Which of 9 crystals that contain nitrogen has a density of 5.6 g/cm³, within 0.2 g/cm³? To answer this, B1WC calculations in VASP were run for one candidate at a time.

The mean atomic mass of each candidate was already known and is listed below.

```
candidate	structure	mean atomic mass (u)
MgTiN2	R-3m	25.0
HfZnN2	P3m1	68.0
InN	zinc blende	64.4
MgHfN2	R-3m	57.7
TiZnN2	P3m1	35.3
MgZrN2	R-3m	35.9
ScInN2	P-4m2	46.9
ZrZnN2	P3m1	46.2
ScN	zinc blende	29.5
```

Earlier data on crystals that contain nitrogen linked a higher mean atomic mass with a higher density in most cases. This relation, limited to crystals that contain nitrogen, directed the search. The search began with MgHfN2, which gave 8.7 g/cm³. Above target, so the search moved to a lower mean atomic mass: TiZnN2 (35.3 u) gave 5.7 g/cm³. The match was found here, after two runs.